The question is which of 10 crystals of space group Imm2 reaches a formation energy of -1.005 eV/atom, to within 0.100 eV/atom. Each candidate is calculated in turn using MACE-MPA-0+D3(BJ) in MACE 0.3.16. The mean nearest-neighbour distance of each candidate is known from earlier calculations and is listed in the table below.

```
candidate,mean nearest-neighbour distance (Å)
Mg3Be2O5,1.7656
NaLaZr2O6,2.1549
Ga2InN3,1.9782
Mg3Zn4O7,1.9753
YScAlN3,2.1470
CdHg4Te4S,2.7293
MgAl2Ga2CdO8,1.9573
CaSc2TiO6,1.9702
YScGaN3,2.1914
YScInN3,2.2918
```

For crystals of space group Imm2, earlier results show that a larger mean nearest-neighbour distance mostly goes with a higher formation energy, and the choice of candidates followed this trend. We start with YScAlN3, which gives a formation energy of -1.591 eV/atom. Because this is too low, we move to a larger mean nearest-neighbour distance and calculate YScInN3, whose mean nearest-neighbour distance is 2.2918 Å. This gives -1.254 eV/atom. Since the value is too low, the next candidate is CdHg4Te4S, with a larger mean nearest-neighbour distance of 2.7293 Å. Its result is -0.177 eV/atom. From the results so far and the rule that guided the search, the wanted crystal should have a mean nearest-neighbour distance between 2.2918 Å and 2.7293 Å. None of the untried candidates lies in this range. The closest result was that of YScInN3, with -1.254 eV/atom.